Search over biaxial strain in the (100) plane for a target density of CsPbBr2Cl (P4/mmm)

The question addressed was at what biaxial strain in the (100) plane the density of CsPbBr2Cl (P4/mmm) would be 4.39 g/cm³, with a tolerance of 0.01 g/cm³. It was answered by a series of WC calculations in SIESTA. No settings other than -1.6, -0.8, 0, +0.8 and +1.6 % could be used for the runs.

The search began at 0 %, where the result was 4.52 g/cm³. The current value was too high, and because stretching a crystal usually lowers its density, the search turned to the side this implied. At +0.8 % the result was 4.45 g/cm³. A linear estimate put the target at approximately +1.49 %. The closest setting that could be used was +1.6 %, where the result was 4.39 g/cm³. This value satisfied the tolerance set for the target, and the search finished after three runs in total.